**Picking a crystal from sheets that contain indium to match a set interlayer binding energy**

Problem: which of 9 sheets that contain indium has an interlayer binding energy of 0.19 J/m², within 0.01 J/m²? I calculate the interlayer binding energy with PET-OMat-S+D3(BJ) in UPET, one candidate at a time. Earlier calculations give the layer spacing of each candidate, as listed below.

| candidate | form | layer spacing (Å) |
|---|---|---|
| In2SeS | turned 180°, Se over a hollow | 8.12 |
| AlInO3 | turned 180°, O over Al | 7.32 |
| InSbTeSe2 | parallel, Te over Se | 10.36 |
| InTe | parallel, Te over Te | 9.54 |
| InSe | turned 180°, Se over Se | 9.07 |
| GaInSeS | parallel, Se over a hollow | 8.01 |
| InS | turned 180°, S over S | 8.78 |
| GaInS2 | parallel, S over a deeper S | 7.85 |
| GaInTeS | turned 180°, S over Ga | 8.16 |

Earlier results for sheets that contain indium show that those with a larger layer spacing mostly have a lower interlayer binding energy. I use this to choose the next candidate. I start with GaInTeS, whose interlayer binding energy comes out as 0.30 J/m². Too high. I move to a larger layer spacing and choose InTe (9.54 Å), which gives 0.17 J/m². I draw a straight line through the last two results. It meets the target at a layer spacing near 9.33 Å, so I take InSe, with 9.07 Å, and get 0.19 J/m². That matches the target of 0.19 J/m² within the tolerance, so I stop here.